**Finding the biaxial strain in the (001) plane that gives Y3In5N8 (Cmm2) a wanted band gap**

For Y3In5N8 (Cmm2), we look for the biaxial strain in the (001) plane that brings the band gap to 1.70 eV, within 0.03 eV. Each setting is calculated with HSE06@PBE, using GPAW. Structural relaxation was done first, with LDA, and the calculations here were run on the resulting structures. The calculations are limited to -2.4, -1.2, 0, +1.2 and +2.4 %, and no other settings are possible.

We start at 0 % and obtain 2.06 eV. This is too high, and one run does not show which way to go, so a second run is made at -1.2 %. It gives 2.22 eV. A linear estimate through the two latest runs points to about +2.7 %. Taking the nearest setting, +2.4 %, we obtain 1.68 eV. This is within the tolerance, so the search stops here.